## Search over strain along [001] under uniaxial stress for a chosen minimum direct gap in ScInN2 (P-4m2)

Aim: find the strain along [001] under uniaxial stress at which ScInN2 (P-4m2) has a minimum direct gap of 2.93 eV, within 0.01 eV. Calculations with r2SCANh in VASP. The structures used here were first relaxed with PBEsol. Runs can be set up at -1.2, 0, +1.2 and +2.4 %. Intermediate settings are not possible.

Run 1, at 0 %, gives 3.00 eV. Above target. To find the direction, a second run at -1.2 %: 3.04 eV.

The last two runs, joined by a straight line, put the target near +2.1 %. At +2.4 %, the nearest setting, the result is 2.93 eV. That meets the target 2.93 eV within tolerance. Search stopped after three runs.

Runs, in chronological order:

| strain (%) | minimum direct gap (eV) |
|---|---|
| 0 | 3.00 |
| -1.2 | 3.04 |
| 2.4 | 2.93 |